I had 10 crystals that contain silicon and wanted one with a band gap of 7.352 eV, give or take 0.200 eV. Using HSEsol in VASP, I calculated the band gap for one candidate after another. Before these calculations, I had relaxed the crystal structures with PBE.

I started from the known mean atomic mass of each candidate:

| candidate | structure | mean atomic mass (u) |
|---|---|---|
| SiGe3 | P6_3mc | 61.49 |
| SiGe | R3m | 50.36 |
| LuYSi2O7 | C2 | 39.28 |
| SiO2 | C222_1 | 20.03 |
| Si2GeSn3C6 | Cm | 46.42 |
| Si5Ge | Pmma | 35.51 |
| Si2SnO6 | C2 | 30.10 |
| Si2Ge | I-4m2 | 42.93 |
| Li4SiGeS6 | Cm | 26.74 |
| TiSiO4 | Pmn2_1 | 23.32 |

To pick the next candidate, I leaned on a pattern seen in earlier results for crystals that contain silicon: where the mean atomic mass is higher, the band gap is mostly smaller. First up is Si5Ge, with a band gap of 1.134 eV. Since the value is too low, I chose SiO2, with a mean atomic mass of 20.03 u, which is lower. The result is 7.302 eV. With this, the search is over: this crystal is the one I was after.